Task: find which of 13 crystals of space group P4mm has a mean nearest-neighbour distance of 2.6712 Å within 0.0300 Å, calculating the mean nearest-neighbour distance with LDA in SIESTA for one candidate at a time.

Already available for all candidates is the mean atomic mass:

| candidate | mean atomic mass (u) |
|---|---|
| KNbO3 | 36 |
| CaTaNO2 | 53 |
| WMoO6 | 47 |
| MoBiN3 | 69 |
| TaWSi2Ge2 | 94 |
| Na6Cr2BrClO8 | 27 |
| CuAu2Sn | 144 |
| Ti2CuAg | 67 |
| CoIrSb2O6 | 59 |
| NaNbO3 | 33 |
| Na2Au2TeSe | 108 |
| Al3NiCuPt | 66 |
| LiNbO3 | 30 |

Among crystals of space group P4mm, a higher mean atomic mass has mostly gone with a larger mean nearest-neighbour distance in earlier results, and the choice follows this.

1. The first candidate is Na2Au2TeSe, with a mean nearest-neighbour distance of 2.8912 Å.
2. To come down, the search turns to a lower mean atomic mass: TaWSi2Ge2 (mean atomic mass 94 u) yields 2.6505 Å.

So this crystal is the one sought.